This section follows a search for the strain along [111] under uniaxial stress at which the transverse strain of V3Pb (Pm-3n) equals 0.36 % within 0.08 %, using PBE in Quantum ESPRESSO. We cannot choose the setting freely, because runs are possible only at -1.6, -0.8, +0.8 and +1.6 %.

The first run, at +0.8 %, gives −0.39 %.
Our current result is too low. We know from physics that a crystal that is stretched in one direction usually shrinks across it. This points to −0.8 % as the next setting, and the calculation gives 0.39 %.
Since this lies within the tolerance, no further runs are needed. In total the search took two runs.
An interpolation between the runs suggests that the value would be exactly 0.36 % at about −0.738 %.